Here I determine, with PBE+D4 calculations in CP2K, the pressure at which Al (fcc) has a volume per atom of 13.83 Å³ within 0.10 Å³. The available settings are 0, 5, 10, 15 and 20 GPa, and I have no runs between them.

The run at 5 GPa comes first and gives 15.00 Å³. Because pressure lowers the volume per atom and the current value is too high, the next setting to try is 15 GPa. It gives 13.88 Å³. With this, the search is done. The result is within the tolerance, and it took two runs.